# Matching the shear modulus of ZrH2 (I4/mmm) to a goal through the pressure

We want to find the pressure at which ZrH2 (I4/mmm) has a shear modulus of 31 GPa, give or take 1 GPa. To find it, we run PET-OMAD-S calculations in UPET 0.3.1. The available settings are limited to 0, 5, 10 and 15 GPa.

We start at 0 GPa and get 23 GPa. The first run already used a setting at one end of the range, and its result came out too low. That leaves only the settings on one side, so the next run uses 5 GPa, which gives 31 GPa. The result is close enough to the target, so we are done after two runs.